Finding the pressure that gives SrSiO3 (cubic perovskite) a wanted maximum zone-centre phonon frequency without LO shift

Our aim is to tune the pressure until the maximum zone-centre phonon frequency without LO shift of SrSiO3 (cubic perovskite) equals 709.6 cm⁻¹ within 4.0 cm⁻¹, with every step computed using PBEsol in Quantum ESPRESSO. The calculations, however, can only be carried out at 0, 5, 10 and 15 GPa, and at no other settings.

A first calculation at 0 GPa returns 624.6 cm⁻¹. An extreme setting was used for the first run, and the value it produced is too low. This leaves settings on one side only, and the natural next step is 10 GPa. That run gives 683.3 cm⁻¹. The linear estimate based on the two most recent runs is about 14.5 GPa. Since 15 GPa is the nearest setting available, we calculate there and find 711.3 cm⁻¹. Since this is within the tolerance, no further runs are needed, and the search ends after three runs.

All of the calculations mentioned above appear in the table below, listed in the order in which they were run.

| pressure (GPa) | max. phonon at Γ, no LO shift (cm⁻¹) |
|---|---|
| 0 | 624.6 |
| 10 | 683.3 |
| 15 | 711.3 |